One at a time, candidates from 12 crystals of space group P-6m2 are calculated with r2SCAN in VASP 6.6.1 until one shows an effective electron mass of 0.62 mₑ, within 0.02 mₑ. Previous calculations provide the minimum direct gap for all candidates.

| candidate | minimum direct gap (eV) |
|---|---|
| CsZnSb | 0.9 |
| RbCa4AsO3 | 2.1 |
| Al2GaInS6 | 0.7 |
| Mg2PCl | 1.7 |
| SrHf2PbO6 | 3.2 |
| ScAlIn2O6 | 3.1 |
| KCaCO3F | 5.0 |
| Ca4As2Se | 0.6 |
| Sc5InN6 | 1.8 |
| K3Na3Bi2 | 0.4 |
| Ba2Li2CS | 0.9 |
| RbCdHCO3 | 1.6 |

Among crystals of space group P-6m2, a larger minimum direct gap has mostly gone together with a larger effective electron mass in earlier results, and the choice of candidates follows this trend.

First, Ca4As2Se is calculated. Its effective electron mass comes out as 0.26 mₑ. Too low a result calls for a larger minimum direct gap. The choice falls on SrHf2PbO6, whose minimum direct gap is 3.2 eV, and it gives 0.51 mₑ. The value falls short of the target, so the search moves to a larger minimum direct gap, taking KCaCO3F (5.0 eV). Its result is 0.61 mₑ. It is thus the crystal that was looked for.